The task is to find the thickness of a film with (100) faces that brings the ionisation energy of YSc2InN4 (I-4m2) to 3.726 eV, within 0.003 eV. Each run is a calculation with PBE in CP2K 2026.2. The structures used here come from an earlier relaxation with PBEsol. Only the settings 4.6, 6.9, 9.3 and 11.6 Å can be computed. Values between them are not available.

The first run, at 6.9 Å, gives 3.720 eV.

The value is below the target. The direction to move is not yet known, so we try 9.3 Å. The result is 3.721 eV.

This moved toward the target but stopped short. A run further along, at 11.6 Å, gives 3.728 eV.

This lies within the tolerance of the target, so the search ends.